Target: a volume per atom of 12.04 Å³ for BaSrTi2O6 (P4/mmm), within 0.01 Å³. Parameter: strain along [110] under uniaxial stress. Method: PBEsol in Quantum ESPRESSO. Only the settings -2.4, -1.6, -0.8 and 0 % can be run.

At 0 %, the calculated value is 12.19 Å³. The last value is too high. Because stretching a crystal usually gives it more volume, the search moves to −1.6 %. The result there is 12.09 Å³.

A linear estimate from the last two points puts the target near −2.40 %. The run at −2.4 %, the closest available setting, gives 12.04 Å³. This is within the tolerance, and the search ends.